# Finding the strain along [100] under uniaxial stress that gives Al2In2As3N (Pm) a chosen mean nearest-neighbour distance

For Al2In2As3N (Pm), what strain along [100] under uniaxial stress gives a mean nearest-neighbour distance of 2.2787 Å within 0.0005 Å? Calculations with WC, done in SIESTA 5.4.2, will tell us. Keep in mind that the search is limited to the settings -2.4, -1.2, 0, +1.2 and +2.4 %, because runs can only be carried out at these.

At 0 %, the starting point, the calculation yields 2.2807 Å. The result so far is too high. Since stretching a crystal usually moves its atoms apart, the next setting should lie on the side that corrects this, so we ran −2.4 %, which gave 2.2767 Å. Assuming the result changes linearly through the last two runs, the target lies at about −1.2 %. Using the nearest possible setting, −1.2 %, we obtain 2.2786 Å. This result meets the target within the tolerance, so we stopped the search at this point.